What share of Pb replaced by Sb gives BaMg2Pb2 (P4/nmm) the lattice parameter a we want?

The aim is to find the share of Pb replaced by Sb that gives BaMg2Pb2 (P4/nmm) a lattice parameter a of 5.3106 Å, within 0.0200 Å. This is worked out with a series of calculations using PET-OMat-S in UPET 0.3.1. Results can be obtained for 0, 25, 50, 75 and 100 % and nothing in between.

The first run, at 0 %, gives 5.0355 Å. The opening run sat at one end of the range of settings, and its value was too low. With only one direction left to explore, we move to 50 %, which produces 5.1405 Å.

The value is heading toward the target but falls short, so we push on to 75 %, which gives 5.2767 Å. This is closer, but not there yet. The next run goes further, to 100 %, and gives 5.3643 Å. No setting hits the target. The target of 5.3106 Å lies between the results for 75 % and 100 %, two neighbouring settings, yet neither comes within the tolerance. The closest is 75 %, at 5.2767 Å. A straight line between the two results would reach the target at about 85 %.